# Looking through crystals of space group I4/mmm for a suitable density of states near the Fermi level

The task is to find which of 9 crystals of space group I4/mmm comes to a density of states near the Fermi level of 0.268 states/eV per atom, allowing 0.009 states/eV per atom. The candidates are calculated with vdW-DF-cx in VASP, one at a time. The following table shows the volume per atom of the candidates, which is known from earlier calculations.

| candidate | volume per atom (Å³) |
|---|---|
| BaMn2In2 | 25.02 |
| Cu3Ge | 12.39 |
| ScCu3 | 13.79 |
| Cu3Sn | 13.97 |
| BaPt2B2 | 17.23 |
| Cu3Si | 11.68 |
| BaIr2B2 | 17.33 |
| BaMn2Sn2 | 24.51 |
| BaMn2Pb2 | 26.19 |

Among crystals of space group I4/mmm, a larger volume per atom has mostly been found together with a higher density of states near the Fermi level in earlier results, so this helped decide which candidate to try next.

The first candidate is BaMn2Pb2, and its density of states near the Fermi level comes out as 0.409 states/eV per atom. The result lies above the target, so BaMn2In2 is tried next, as its volume per atom is smaller (25.02 Å³). It gives 1.100 states/eV per atom. With BaMn2In2, the value moved away from the target instead of closer, which shows that the volume per atom does not decide everything. The search therefore continues. Since the result is above the target, a crystal with a smaller volume per atom is chosen next. This is Cu3Si, whose volume per atom is 11.68 Å³, and it gives 0.234 states/eV per atom. A linear estimate points to a volume per atom of about 12.20 Å³. Among the remaining crystals, Cu3Ge is closest (12.39 Å³). For it, 0.267 states/eV per atom is found. This is within the tolerance of the target, so this crystal is the one that was looked for.